Screening crystals that contain oxygen for a target band gap

I ask which of 9 crystals that contain oxygen has a band gap of 2.28 eV, within 0.20 eV, and calculate the band gap for one candidate at a time with r2SCAN in VASP. Known beforehand is the mean atomic mass of each candidate. It is listed here.

| candidate | structure | mean atomic mass (u) |
|---|---|---|
| Pb2O | Pn-3m | 143.5 |
| BaTiO3 | P4mm | 46.6 |
| LaPO4 | P6_222 | 39.0 |
| Cs2VO2 | I4/mmm | 69.8 |
| LaH3O3 | P6_3 | 27.1 |
| Na3SbO3 | I-43m | 34.1 |
| Al2O3 | R-3c | 20.4 |
| MgO | I4/mmm | 20.2 |
| Sr2SeO | P4/mmm | 67.6 |

For crystals that contain oxygen, earlier results show that a smaller band gap mostly comes with a higher mean atomic mass. This guides my choice among the candidates.

Al2O3 comes first and gives 7.15 eV. Since the result lies above the target, I choose a candidate with a higher mean atomic mass. It is Cs2VO2 (69.8 u), and the result is 0.00 eV. A straight line through the last two results puts the target at a mean atomic mass of about 54.0 u. Of the candidates left, BaTiO3 comes nearest with 46.6 u, and it gives 2.17 eV. With this result the crystal matches the target, and I stop.